This search looks for the share of Ga replaced by Al that brings the lattice parameter c of GaInN2 (P3m1) to 5.5224 Å, within 0.0030 Å, using PBE in CP2K. Calculations are available at 0, 33.3, 66.7 and 100 % and at no other settings.

At 0 % the result is 5.5904 Å. First run at an end of the range: too high. Remaining settings all lie on one side, and 33.3 % is next, with 5.5652 Å. Following a straight line through the last two runs, about 90 % should hit the target. At 100 %, the nearest setting available, the result is 5.5214 Å. Target reached within the tolerance after three runs, so no further runs are needed.